# Pressure as a control on the band gap of Si9Ge (Cm)

Which pressure gives Si9Ge (Cm) a band gap of 0.74 eV, within 0.01 eV? We answer this with r2SCAN calculations in VASP. The structures come from an earlier relaxation with PBEsol. We treat the settings as a discrete list: 0, 1.5, 3 and 6 GPa. A run at any value outside this list is not possible.

We start with 6 GPa and obtain 0.65 eV.

Our first choice is the setting at one end of the range, and the result is too low. Only one side is left to search. We continue with 3 GPa, which gives 0.71 eV.

The last two runs, joined by a straight line, put the target at about 1.5 GPa. We take 1.5 GPa as the nearest setting and find 0.74 eV.

With this value inside the tolerance, the search is complete after three runs.